Target band gap for Si (P6_3/mmc): search over the thickness of a hydrogen-capped film with (10-10) faces

Calculations with PBE in CP2K are used to find at which thickness of a hydrogen-capped film with (10-10) faces the band gap of Si (P6_3/mmc) comes to 0.886 eV, within 0.020 eV. The choice of setting is limited to 6.6, 10, 13.3 and 16.6 Å.

A first calculation at 6.6 Å yields 1.144 eV.

The starting setting was at the edge of the range, and its value is too high. So the search can only move one way. Next is 13.3 Å, with a result of 0.769 eV.

The results at 6.6 Å and 13.3 Å bracket the target. We run at 10 Å and get 0.894 eV.

The result meets the target of 0.886 eV within the tolerance. The search ends after three runs.

The table below lists all runs in the order they were made.

```
thickness (Å)  band gap (eV)
6.6                    1.144
13.3                   0.769
10                     0.894
```